Picking a crystal from crystals that contain scandium by its minimum direct gap

In this example we had 8 crystals that contain scandium and wanted to find one with a minimum direct gap of 0.838 eV, within 0.050 eV. We calculated the minimum direct gap with RPBE in PySCF, one candidate at a time. The structures used here came from an earlier relaxation with PBEsol. Before starting, we collected the known mean atomic mass of each candidate in a table.

```
candidate        mean atomic mass (u)
ScBiO3 (R3c)                       60
Sc5InN6 (P2/m)                     35
Sc5GaN6 (P2/m)                     32
Sc5AlN6 (P2/m)                     28
Sc3GaN4 (Cmmm)                     33
YScAlN3 (P3m1)                     34
ScAlN2 (P4/mmm)                    25
Sc3AlN4 (Cmmm)                     27
```

From earlier results we knew that, for crystals that contain scandium, the minimum direct gap mostly rose with the mean atomic mass. So when we needed a larger minimum direct gap, we looked at candidates with a higher mean atomic mass. As the first candidate we took Sc3GaN4. The result was 0.555 eV. The result was below the target. We therefore picked Sc5InN6, with a higher mean atomic mass of 35 u, and got 0.563 eV. This was too low, so next we chose a crystal with a higher mean atomic mass: ScBiO3, whose mean atomic mass is 60 u. It gave 3.185 eV. The results and the rule behind the search told us that the wanted crystal should have a mean atomic mass between 35 u and 60 u. Since no candidate we had not yet tried lay in that range, we stopped there. Of the crystals we computed, Sc5InN6 came closest, with a value of 0.563 eV.